**Locating a crystal of required formation energy among crystals of space group Cmmm**

The task is to find, among 10 crystals of space group Cmmm, one with a formation energy of −0.5041 eV/atom ± 0.0600 eV/atom. The candidates are calculated one after another with vdW-DF-C09 in SIESTA.

Earlier calculations give the following values of volume per atom for the candidates.

| candidate | volume per atom (Å³) |
|---|---|
| Ba2SrSn3O9 | 14.189 |
| HfMo3N4 | 10.384 |
| TiNbGe2 | 16.287 |
| Al8CoCuRh2Ru4 | 13.164 |
| TaNbW4 | 16.331 |
| RuSO | 13.479 |
| Al6Ni2CuPt3 | 13.546 |
| HfTiGe2 | 17.233 |
| HfV3N4 | 9.409 |
| VCoO4 | 9.054 |

Earlier results for crystals of space group Cmmm show that those with a larger volume per atom mostly have a higher formation energy. This guides the choice of candidates. First, VCoO4 is calculated, with a formation energy of −2.0183 eV/atom. A candidate with a larger volume per atom should bring the value up. The next one is Ba2SrSn3O9, whose volume per atom is 14.189 Å³, and it gives −2.4260 eV/atom. With Ba2SrSn3O9, the value went in the wrong direction. The volume per atom evidently does not decide the result on its own, and the search goes on. A candidate with a larger volume per atom should bring the value up. The next one is HfTiGe2, whose volume per atom is 17.233 Å³, and it gives −0.5224 eV/atom. This crystal is the one sought, and the search ends.